**Finding a given minimum direct gap among crystals that contain germanium**

Which of 12 crystals that contain germanium has a minimum direct gap of 2.07 eV within 0.10 eV? Candidates calculated in turn with MS2 using GPAW. Relaxation was done separately, with PBE. Mean atomic mass of each candidate, already known:

| candidate | structure | mean atomic mass (u) |
|---|---|---|
| Si5Ge6Sn | P3m1 | 58 |
| Ga2Ge2O7 | Fd-3m | 36 |
| GeSiC2 | I-42d | 31 |
| SiGeO4 | Cmmm | 27 |
| TiGeO3 | Amm2 | 34 |
| RbGeIBr2 | P4/mmm | 89 |
| SiGe | P-3m1 | 50 |
| TiGe2SnO6 | R3m | 41 |
| SiGe | R-3m | 50 |
| GeO2 | P3_221 | 35 |
| Cs2GeF6 | Fm-3m | 50 |
| HfGeO4 | Cmmm | 53 |

Among crystals that contain germanium, those with a higher mean atomic mass have mostly had a smaller minimum direct gap in earlier results, so the search uses mean atomic mass as a guide.

Began with SiGe (R-3m), which gives 0.85 eV. Below target, so lower mean atomic mass next: TiGe2SnO6, mean atomic mass 41 u, gives 2.11 eV. Accepted as the crystal looked for. Total: two runs.